Band gap of Pb5Te4S (I4/mmm) versus biaxial strain in the (001) plane: search for a target value

For Pb5Te4S (I4/mmm), the biaxial strain in the (001) plane giving a band gap of 0.637 eV (within 0.010 eV) is determined by r2SCAN calculations in VASP 6.6.1. Before the calculations, each structure was relaxed with PBEsol. Calculations are available only at -1, 0, +1 and +2 %.

We start at +2 % and obtain 0.693 eV. With the value of the first run too high at the extreme setting, the search can proceed in one direction only. It continues with +1 %, giving 0.634 eV. This satisfies the target within tolerance, and the search ends. Exactly 0.637 eV corresponds, by interpolation, to about +1.05 %.